The question addressed is which of 10 crystals of space group P6_3/mcm that contain bismuth has a formation energy of -0.47 eV/atom, within 0.02 eV/atom. The formation energy is calculated one candidate at a time with PBE in VASP. For each candidate, the volume per atom has been determined in earlier calculations. These values are collected in the table below.

| candidate | volume per atom (Å³) |
|---|---|
| Tb5MnBi3 | 27.46 |
| Hf2Mn3CuBi3 | 19.98 |
| Pr3MnBi5 | 29.75 |
| Sc5MnBi3 | 22.86 |
| Hf5CoBi3 | 21.75 |
| La5Bi3 | 34.61 |
| Tb3MnBi5 | 27.91 |
| Sm3VBi5 | 28.52 |
| Zr5Bi3Sb | 23.64 |
| Zr5Bi3As | 22.72 |

The selection is guided by a trend seen in earlier results for crystals of space group P6_3/mcm that contain bismuth: where the volume per atom is larger, the formation energy is mostly lower.

A first calculation was made for Hf5CoBi3, giving -0.17 eV/atom. Since the result was too high, Tb5MnBi3 was chosen next for its larger volume per atom of 27.46 Å³. A value of -0.48 eV/atom was obtained. This is the crystal that was looked for, and no further candidates are examined. In total, two runs were required.